The question addressed here is at which strain along [010] under uniaxial stress the volume per atom of NiPdSi2 (Pmn2_1) comes to 13.192 Å³ within 0.008 Å³. Calculations with PBEsol in VASP 6.6.1 provide the answer. Runs can be carried out at -2.4, -1.2, 0, +1.2 and +2.4 %, and at no other setting.

The first run, at 0 %, gives 13.253 Å³. The value obtained so far is too high. Since stretching a crystal usually gives it more volume, the next run uses -2.4 %, which gives 13.146 Å³. A straight line through the last two runs reaches the target at about -1.4 %. The nearest available setting is -1.2 %, which gives 13.197 Å³. The result therefore matches the target of 13.192 Å³ within the tolerance, and no further runs are needed.

In the order in which they were performed, the runs are as follows.

```json
[
  {"strain (%)": 0, "volume per atom (Å³)": 13.253},
  {"strain (%)": -2.4, "volume per atom (Å³)": 13.146},
  {"strain (%)": -1.2, "volume per atom (Å³)": 13.197}
]
```